**Adjusting biaxial strain in the (111) plane to reach a set volume per atom in PbS (rock salt)**

Runs with r2SCAN in VASP were made to find the biaxial strain in the (111) plane at which PbS (rock salt) had a volume per atom of 26.251 Å³, within 0.060 Å³. Only the settings -1.5, 0, +1.5 and +3 % were available for the runs.

The search began at 0 %, which gave 26.660 Å³.

Because stretching a crystal usually gives it more volume, a result that was too high indicated which side to search next. The workflow ran −1.5 % and obtained 26.264 Å³.

The result lay close enough to the target of 26.251 Å³, so the search stopped here.